## Workflow record: density of W (bcc) controlled by share of W replaced by In

The question was which share of W replaced by In gave W (bcc) a density of 18.618 g/cm³, within 0.600 g/cm³. It was answered with calculations using PBE in Quantum ESPRESSO. Runs were possible only at the following settings: 0, 25, 50, 75 and 100 %.

A first calculation was made at 50 %. The result was 13.531 g/cm³. Being too low, the first result alone did not indicate which way to move. A second run at 0 % gave 18.919 g/cm³. This met the tolerance, and no further runs were needed. In total, two runs were made.